**Electron affinity of single layers: selection of a candidate**

Which of 15 single layers has an electron affinity of 5.22 eV, within 0.07 eV? Candidates are calculated one at a time with r2SCAN in GPAW 26.7.0. The geometries were taken from earlier relaxations with r2SCAN+D3(BJ).

The table below lists the band gap of each candidate, taken from earlier calculations.

| candidate | band gap (eV) |
|---|---|
| SnSe2 | 1.1 |
| MoS2 | 1.7 |
| Sn4TeSe4S3 | 1.0 |
| CdH2O2 | 2.9 |
| PtSnS4 | 1.4 |
| InTe | 2.0 |
| AlSe | 2.3 |
| GeSnS4 | 1.7 |
| CdCl2 | 4.7 |
| Bi2Te3 | 1.3 |
| SnS2 | 2.0 |
| GaTe | 1.9 |
| Hf2SnS6 | 1.5 |
| InSe | 2.0 |
| GaSe | 2.6 |

For single layers, earlier results indicate that the electron affinity is mostly smaller when the band gap is larger. This rule guided the next choice. The first calculation is for GaTe and gives 3.68 eV. Too low a value calls for a smaller band gap. The next candidate, Sn4TeSe4S3 with 1.0 eV, gives 5.25 eV. With this result the search is complete: this crystal is the one required.